Out of 10 crystals that contain sodium, one is sought whose Debye temperature equals 214.0 K within 10.0 K. The Debye temperature is computed candidate by candidate with MACE-MPA-0+D3(BJ) in MACE.

The mean nearest-neighbour distance of every candidate is known from earlier calculations. The following table collects these values.

```
candidate	structure	mean nearest-neighbour distance (Å)
NaLaZr2O6	P4/mmm	2.2278
NaLiS2	P-3m1	2.4272
NaLiY2S4	P1	2.6667
NaLaHf2O6	P4/mmm	2.1992
NaLaTi2O6	P4/mmm	2.0871
Na2Al2SeS3	C2	2.3956
KNaNbBiO6	F-43m	2.1898
NaAgCl2	P4/mmm	2.7691
NaLiTa2O6	R3	1.9883
NaLaAu4O8	I-4	2.0996
```

For crystals that contain sodium, the Debye temperature has mostly decreased as the mean nearest-neighbour distance increased in earlier results. The choice of the next candidate follows this pattern.

1. NaLiY2S4 is calculated first. The result is 397.0 K.
2. This result is too high. A crystal with a larger mean nearest-neighbour distance is taken next. This is NaAgCl2, with a mean nearest-neighbour distance of 2.7691 Å, and it gives 214.2 K.

NaAgCl2 meets the target with 214.2 K. The search needed two runs.